Finding the strain along [001] under uniaxial stress at which AlIn2SbP2 (Imm2) reaches a target band gap

The target for AlIn2SbP2 (Imm2) is a band gap of 0.692 eV, within 0.006 eV. The setting to find is the strain along [001] under uniaxial stress, and r2SCAN calculations in VASP are used for it. Only a fixed set of settings can be run here: -1, 0, +1 and +2 %.

The search begins at +1 %, with a result of 0.646 eV. That is too low. One run alone does not tell which way to go, so the next is at 0 %. It gives 0.690 eV. That matches 0.692 eV within the tolerance, so no more runs are needed.